The question here is at which pressure the change in volume per atom of AlGaIn6N8 (Pm) reaches −2.015 %, within 0.200 %, and we answer it with PET-MAD-S 1.6 calculations in UPET 0.3.1. We're limited here, because the only settings available for a run are 3, 6, 9 and 12 GPa.

First we try 12 GPa. That gives −6.638 %. An extreme setting was tried first, and its value is too low. The search therefore moves to the remaining side, starting with 6 GPa, which yields −3.619 %. Following a straight line through the last two results lands us near 2.8 GPa. Running at the closest setting, 3 GPa, we get −1.897 %. That does it: at 3 GPa we get −1.897 %, which meets the target of −2.015 %, after three runs.